# Selecting by minimum optical phonon frequency from a set of crystals that contain silicon

Among 11 crystals that contain silicon, one with a minimum optical phonon frequency of 131.8 cm⁻¹, within 4.0 cm⁻¹, is to be found. Candidates are calculated one by one with r2SCAN in VASP 6.6.1.

The table below lists the volume per atom for each candidate, taken from earlier calculations.

| candidate | structure | volume per atom (Å³) |
|---|---|---|
| TlSiP | R3m | 24.6 |
| Si7PbC8 | F-43m | 11.2 |
| Si7C | P-4m2 | 17.4 |
| Pt2Si | antifluorite | 15.4 |
| Si9Sn | I-4 | 21.3 |
| WSi2 | P6_222 | 13.3 |
| MgIr2Si | Heusler | 13.4 |
| TiSiC2 | P-4m2 | 11.8 |
| Pd2Si | antifluorite | 15.4 |
| Si3Ge | Pmc2_1 | 20.7 |
| ScNi2Si2 | I4/mmm | 13.7 |

Among crystals that contain silicon, a larger volume per atom mostly goes with a lower minimum optical phonon frequency, according to earlier results. This helps us choose the next candidate.

Our first choice is Si7PbC8, which gives 137.3 cm⁻¹. This is too high, so we turn to a crystal with a larger volume per atom: TiSiC2, with 11.8 Å³. It gives 272.0 cm⁻¹. For TiSiC2 the result moved the wrong way. The volume per atom is a useful guide but not a complete one, so we continue. We are above the target, so we move to Si9Sn, with a larger volume per atom of 21.3 Å³. Its result is 131.3 cm⁻¹. The result fits the target of 131.8 cm⁻¹, so this is the crystal we wanted. In all, the search took three runs.